We look for the thickness of a film with (10-10) faces that gives GaSb (wurtzite) a minimum direct gap of 0.45 eV, to within 0.05 eV, using PBE in SIESTA 5.4.2. The setup allows runs at 3.8, 7.6, 11.4 and 15.2 Å and at no other settings.

At 3.8 Å the calculation returns 1.57 eV. The first run sits at an end of the available settings and comes out too high. That leaves settings on one side only. Next is 7.6 Å, which gives 0.79 eV. We continue in the same direction, to 11.4 Å, since the last step falls short. Result: 0.71 eV. Still short of the target after a step in the right direction. A run further on, at 15.2 Å, gives 0.48 eV. The result falls within the tolerance, and the search ends.